Calculations with PBEsol in VASP 6.6.1 are used to find out at which biaxial strain in the (001) plane the strain normal to the plane of TiSi2O6 (C2) equals -0.37 %, to within 0.02 %. Runs are available only at the following settings: -1.6, -0.8, +0.8 and +1.6 %.

A first run is made at -0.8 %. It gives 0.02 %. The next setting follows from the fact that a crystal that is stretched in a plane usually gets thinner across it. Since the value so far is too high, the run is made at +1.6 %, and the result is -0.38 %. This value matches -0.37 % within the tolerance, which ends the search.